Which of the crystals of space group P4mm has the Young's modulus we need

Out of 11 crystals of space group P4mm, we want the one with a Young's modulus of 243.65 GPa within 7.00 GPa. The Young's modulus comes from MACE-MPA-0 calculations in MACE 0.3.16, done candidate by candidate.

The following table collects the volume per atom of the candidates from earlier calculations.

| candidate | volume per atom (Å³) |
|---|---|
| CoPdSiGe | 13.53 |
| KNbSO2 | 19.54 |
| Ti3CoRuMo | 14.55 |
| Al5Ni2IrRu2 | 13.01 |
| MnFeCo3Ni3 | 11.28 |
| Fe3Co3Ni4 | 11.25 |
| NbCr2WN2 | 11.05 |
| HfTi2Pb3O9 | 14.42 |
| Th2BiIO2 | 22.52 |
| TiAlCoRh | 13.38 |
| Zn3FeNi3Ge | 12.65 |

For crystals of space group P4mm, earlier results show a Young's modulus that is mostly lower where the volume per atom is larger. We let this guide which candidate to try. For TiAlCoRh, the first candidate, the Young's modulus is 203.00 GPa. Too low. The next candidate is MnFeCo3Ni3, with a smaller volume per atom of 11.28 Å³, and it gives 215.61 GPa. That is too low, so next we take a crystal with a smaller volume per atom: NbCr2WN2, whose volume per atom is 11.05 Å³. It gives 256.12 GPa. Too high. The next candidate is Fe3Co3Ni4, with a larger volume per atom of 11.25 Å³, and it gives 239.72 GPa. That is close enough to 243.65 GPa, and this crystal is the one we were after.